**The pressure that gives PtMo3 (Pm-3n) a chosen mean nearest-neighbour distance**

The target is a mean nearest-neighbour distance of 2.506 Å for PtMo3 (Pm-3n), with a tolerance of 0.005 Å. The setting varied is the pressure. Each run uses mBEEF in VASP. Calculations could be carried out at 0, 5, 10 and 20 GPa and at no other settings.

The starting point is 0 GPa. It gives 2.545 Å. The result so far is too high. It is known that pressure usually brings the atoms closer together. The next run therefore uses 10 GPa. It gives 2.518 Å. The result moved toward the target but fell short. We continue to 20 GPa. This gives 2.495 Å. The search ends without a match. The target of 2.506 Å lies between the results for 10 GPa and 20 GPa. Neither result is within the tolerance. The best available setting is 20 GPa, which gives 2.495 Å. Linear interpolation places the target near 15.2 GPa.